A value of the pressure is sought for which GaInN2 (P3m1) has a maximum zone-centre phonon frequency without LO shift of 675 cm⁻¹, within 2 cm⁻¹. The maximum zone-centre phonon frequency without LO shift is calculated with PET-OMAD-S using UPET. Runs are limited to the following settings: 0, 3, 6 and 9 GPa.

A first calculation is made at 0 GPa, with the result 640 cm⁻¹.

At the outermost setting used in the first run, the value came out too low, which leaves only the settings on one side. Of these, 3 GPa is taken next and gives 657 cm⁻¹.

The last two runs, joined by a straight line, put the target at roughly 6.2 GPa. The run is made at 6 GPa, the nearest available setting, and gives 674 cm⁻¹.

The tolerance is met, and no further runs are needed. In all, three runs were made.